There are 12 crystals of space group P3m1 to choose from, and the one wanted has a band gap of 0.76 eV, to within 0.10 eV. Its band gap is found by calculations with PBEsol in GPAW, done for one candidate after another. The table below lists the formation energy of each candidate, taken from earlier calculations.

```
candidate	formation energy (eV/atom)
W2Si3C5	0.21
Mg6SeS5	-1.39
Al2Ga2Sb3As	-0.16
Si6GeSn2C7	0.25
Zn4CoO5	-1.21
KNa5Sb2	-0.42
HfTi3O8	-3.02
ScCuS2	-1.36
AlBAsN	-0.58
Zn4Pb4Te5S3	-0.31
CsHfTlF6	-3.15
MgCu3O4	-0.94
```

For crystals of space group P3m1, previous calculations suggest that a higher formation energy usually goes together with a smaller value of the band gap. The search made use of this trend.

Zn4Pb4Te5S3 is calculated first, with a result of 0.00 eV. Since the result is below the target, a crystal with a lower formation energy is chosen next. This is AlBAsN, whose formation energy is −0.58 eV/atom, and it gives 0.36 eV. A straight line through the two latest results points to a formation energy near −0.88 eV/atom. The remaining candidate closest to this is MgCu3O4 (−0.94 eV/atom). The calculation yields 0.00 eV. Against the rule of thumb, MgCu3O4 gives a value further from the target. So the formation energy is only a rough guide, and more candidates are tried. Since the result is below the target, a crystal with a lower formation energy is chosen next. This is Mg6SeS5, whose formation energy is −1.39 eV/atom, and it gives 2.65 eV. The last two results give a straight line. The target lies at a formation energy of about −1.07 eV/atom. Of the candidates left, Zn4CoO5 is closest (−1.21 eV/atom). It gives 0.00 eV. This is too low, so the next candidate has a lower formation energy: ScCuS2, with −1.36 eV/atom. It gives 0.78 eV. This matches the target of 0.76 eV within the tolerance, so the search among the crystals ends here.